## Finding the right refractive index among crystals that contain iodine

The goal was to find, among 10 crystals that contain iodine, a crystal with a refractive index of 2.03, give or take 0.03. Candidates were calculated one by one with PBE in Quantum ESPRESSO 7.5.

Previous calculations supplied the starting point, namely the minimum direct gap of each candidate, listed here.

```
candidate,structure,minimum direct gap (eV)
KI,rock salt,3.9
Ca2PI,R-3m,1.9
RbI,rock salt,3.8
CsI,CsCl type,3.8
CsNaI2,P-3m1,3.5
RbNaHI,P4mm,3.6
LiI,rock salt,4.3
Ca3PI3,Pm-3m,1.3
NaI,rock salt,3.6
AgI,rock salt,2.3
```

Among crystals that contain iodine, a larger minimum direct gap had mostly gone together with a lower refractive index in earlier results. The search made use of this.

First came AgI, and its refractive index turned out to be 2.73.

That was too high, so the next candidate had a larger minimum direct gap: LiI, with 4.3 eV. It gave 2.03.

That was close enough to 2.03, so this crystal was the one the search had been looking for. It took two runs.